### Searching crystals of space group I4/mmm that contain copper for a target elastic constant C13

One at a time, candidates from 10 crystals of space group I4/mmm that contain copper are calculated with MACE-MPA-0 in MACE 0.3.16 until one shows an elastic constant C13 of 98.39 GPa, within 2.00 GPa. Previous calculations provide the formation energy for all candidates.

| candidate | formation energy (eV/atom) |
|---|---|
| NiCu2Pt | -0.0703 |
| CuPdSn | -0.2823 |
| Lu2CuO4 | -2.8743 |
| Ti2InCu | -0.0943 |
| Ta3Cu4 | 0.0597 |
| MnNi4Cu3 | -0.0151 |
| Ti2GaCu | -0.2964 |
| AlCu5Au2 | -0.1035 |
| AlCd2Cu5 | -0.0416 |
| Ti2AlCu | -0.2410 |

Earlier results for crystals of space group I4/mmm that contain copper show that those with a higher formation energy mostly have a higher elastic constant C13. This relation guides the choice among the candidates. First, AlCu5Au2 is calculated. Its elastic constant C13 comes out as 127.70 GPa. The value exceeds the target, so the search moves to a lower formation energy, taking Ti2GaCu (-0.2964 eV/atom). Its result is 97.79 GPa. It is thus the crystal that was looked for.